In this search, the setting that changes is the biaxial strain in its plane, and the goal is a minimum direct gap of 1.67 eV for Mo2SeS3 (single layer), within 0.01 eV. All runs use MS2 in GPAW 26.7.0. The atomic positions and cell shapes come from an earlier relaxation with PBEsol, a different method from the one used for the values themselves. It helps to keep in mind that the calculations cover just -1, -0.5, 0, +0.5 and +1 %, and nothing beyond these settings.

Starting at 0 %, the calculation returns 1.73 eV.
The value is above the target, but from one run we cannot yet tell which way the setting should change. A second run at +1 % gives 1.62 eV.
Following a straight line through the latest two runs leads to roughly +0.55 %. At +0.5 %, the closest setting, the value is 1.67 eV.
At +0.5 % the result is 1.67 eV, which meets the target of 1.67 eV. The search took three runs.

Taken together, the runs described above look like this, listed in the order they were performed.

```json
[
  {"strain (%)": 0, "minimum direct gap (eV)": 1.73},
  {"strain (%)": 1, "minimum direct gap (eV)": 1.62},
  {"strain (%)": 0.5, "minimum direct gap (eV)": 1.67}
]
```